The question here is at which strain along [100] under uniaxial stress the extinction coefficient at 193 nm of SO2 (Aea2) reaches 0.654, within 0.007. We'll answer it with r2SCAN+D3(BJ) (shifted to the B1WC gap) calculations in VASP 6.6.1. The runs are limited to -0.8, 0, +0.8 and +1.6 %, with nothing in between.

Starting at 0 %, we get 0.626.

That's too low, and from one run we can't tell which way to go, so we try -0.8 %. It gives 0.656. This result meets the target within the tolerance, and with two runs made, we're finished.